Among 10 crystals of four elements, one with an effective electron mass of 0.114 mₑ within 0.010 mₑ is sought. Candidates are calculated one after the other with LDA using CP2K 2026.2. The crystal structures used in these calculations had previously been relaxed with r2SCAN+rVV10. For each candidate, the minimum direct gap has been determined in previous calculations, as summarised in the table below.

| candidate | structure | minimum direct gap (eV) |
|---|---|---|
| MgCdGe2O4 | P4mm | 1.9 |
| Sn4TeSeS2 | Pm | 0.8 |
| Pb4TeSeS2 | Pm | 0.5 |
| AlB2PN2 | Amm2 | 0.8 |
| GeSnSeS | Pm | 0.9 |
| GeBiSb3Te7 | P3m1 | 0.3 |
| MgCdPb2O4 | P4mm | 1.5 |
| GaB2PN2 | Amm2 | 0.9 |
| MgCdSn2O4 | P4mm | 1.4 |
| CdGePb2O4 | I4mm | 0.8 |

Earlier results for crystals of four elements show that those with a larger minimum direct gap mostly also have a larger effective electron mass. This tendency guides the choice of candidates here. The calculation for GaB2PN2, taken first, gives 0.342 mₑ. Since the result exceeds the target, the next candidate is chosen with a smaller minimum direct gap. This is Sn4TeSeS2, with a minimum direct gap of 0.8 eV, and its calculation yields 0.256 mₑ. Drawing a straight line through the two most recent results, the target corresponds to a minimum direct gap of roughly 0.6 eV. Among the candidates left, Pb4TeSeS2, with 0.5 eV, lies closest, and its calculation gives 0.288 mₑ. The result for Pb4TeSeS2 moved away from the target, contrary to the rule of thumb, which shows that the minimum direct gap is not the only factor. Since the result exceeds the target, the next candidate is chosen with a smaller minimum direct gap. This is GeBiSb3Te7, with a minimum direct gap of 0.3 eV, and its calculation yields 0.108 mₑ. As this value is within the tolerance of the target, the search is concluded, and this crystal is the one sought.